Let's find the biaxial strain in the (110) plane at which the band gap of ZrSO (P4/nmm) hits 0.60 eV, within 0.01 eV. We use FLEUR MaX-R8.1 with PBEsol for each run. These calculations use structures that were relaxed with a different method, r2SCAN. The settings we can run are -3.6, -2.4, -1.2 and 0 %, and those are the only ones available to us.

Starting at 0 %, we get 0.71 eV. Since the first run sat at one end of the range and its value was already too high, there is only one direction left to go. So we move to -1.2 %, which gives 0.67 eV. From the last two runs, a linear estimate says about -3.3 %. We go to -3.6 %, as close as we can get, and the result is 0.60 eV. That falls within the tolerance, so we are done.